There are 9 crystals that contain sodium to choose from. We want one with a minimum direct gap of 6.2 eV, give or take 0.1 eV. Each candidate is calculated in turn with PW91 in SIESTA 5.4.2. Earlier calculations give the formation energy of each candidate. The table lists them.

| candidate | structure | formation energy (eV/atom) |
|---|---|---|
| Na3CuI4 | P-43m | -1.21 |
| Na5I2Cl3 | C2/m | -1.75 |
| Na2TaNbO6 | R3 | -2.70 |
| Na3LiI4 | P-43m | -1.43 |
| NaLiS | half-Heusler | -1.22 |
| Na3CuCl4 | P-43m | -1.63 |
| BaNaP | P-62m | -0.93 |
| Na5LiF6 | P-3m1 | -2.89 |
| Na3BrCl2 | P-6m2 | -1.98 |

The choice follows a trend seen in earlier results for crystals that contain sodium. In these crystals, the minimum direct gap mostly falls as the formation energy rises. A higher formation energy usually means a smaller minimum direct gap.

We start with Na3CuCl4. The result is 2.0 eV.

Too low. Na5LiF6 has a lower formation energy, namely -2.89 eV/atom, so it comes next. It gives 6.2 eV.

Na5LiF6 meets the target of 6.2 eV, with 6.2 eV. The search took two runs.